**Finding the biaxial strain in the (111) plane that gives CeN (rock salt) a chosen density**

We want to find the biaxial strain in the (111) plane at which CeN (rock salt) has a density of 7.907 g/cm³, with a tolerance of 0.009 g/cm³. To do this, we run r2SCAN calculations in GPAW at several settings. The available settings are -1, -0.5, 0, +0.5 and +1 %. Any answer therefore has to be one of these values.

We begin at 0 % and obtain 8.006 g/cm³. The result so far is too high. Since stretching a crystal usually lowers its density, the next setting should lie on the side that corrects this, so we ran +0.5 %, which gave 7.959 g/cm³. A linear estimate from the last two runs puts the target at roughly +1.05 %. The nearest setting available is +1 %, and the run there yields 7.913 g/cm³. That is close enough to the target of 7.907 g/cm³, and no further runs were needed. In total the search took three runs.

The table below lists every run described above, in the order in which it was made.

| strain (%) | density (g/cm³) |
|---|---|
| 0 | 8.006 |
| 0.5 | 7.959 |
| 1 | 7.913 |